**Which of the crystals of four elements has the maximum zone-centre phonon frequency without LO shift we need**

We are looking among 17 crystals of four elements for one with a maximum zone-centre phonon frequency without LO shift of 792.48 cm⁻¹, to within 20.00 cm⁻¹. Each candidate is calculated separately with PBE in SIESTA.

From earlier calculations we already know the volume per atom of every candidate. Here they are:

| candidate | volume per atom (Å³) |
|---|---|
| BaSrIN (R3m) | 29.93 |
| SrTi2SnO6 (Fm-3m) | 12.24 |
| Mg3TeSeS (Imm2) | 28.36 |
| SrLi4S2Br2 (P4/mmm) | 24.16 |
| NbWCO (P3m1) | 12.91 |
| LiMgPtSn (F-43m) | 17.32 |
| AlInSbAs (R3m) | 30.17 |
| AlGa2SbN2 (P3m1) | 16.96 |
| AlGaSbAs (Pmm2) | 27.22 |
| SrMgCuAs2 (P3m1) | 23.33 |
| Ba2HfTiO6 (Fm-3m) | 13.92 |
| GaInAsP (R3m) | 25.42 |
| Li2TaNbS6 (R3) | 19.58 |
| KNbSO2 (P4mm) | 18.87 |
| Hf2WSiO8 (I-4m2) | 12.05 |
| Mg2HgTe2Se (I-4m2) | 32.92 |
| InCdS2Br (C2/m) | 25.11 |

Earlier results tell us that for crystals of four elements, the maximum zone-centre phonon frequency without LO shift is mostly lower when the volume per atom is larger. That guides the choice here.

We start with KNbSO2, which gives 491.68 cm⁻¹. The result is below the target. We move to a smaller volume per atom and pick SrTi2SnO6 (12.24 Å³), which gives 795.83 cm⁻¹. This is close enough to the target of 792.48 cm⁻¹, and the search ends with this crystal after two runs.